Progress on adjusting biaxial strain in the (0001) plane to bring the volume per atom of GaAlAs2 (P3m1) to a target value

The question for GaAlAs2 (P3m1) is at which biaxial strain in the (0001) plane its volume per atom reaches 22.891 Å³, within 0.060 Å³. We answer it with PBEsol calculations in GPAW 26.7.0. The available settings are -2.4, -1.6, -0.8 and 0 %, and any answer must come from this list.

The first run, at 0 %, gives 22.992 Å³. Our current value was too high. Physics helps here: stretching a crystal usually gives it more volume. That fixes the side of the next setting, -1.6 %, and the run there gave 22.432 Å³.

With the target lying between the results at -1.6 % and 0 %, the next setting is -0.8 %, and it yields 22.711 Å³. Settings -0.8 % and 0 % sit next to each other and their results enclose the target of 22.891 Å³. Neither is close enough to count. The nearer one is 0 %, which gave 22.992 Å³. Drawing a straight line between the two results, the target would be met at roughly -0.29 %.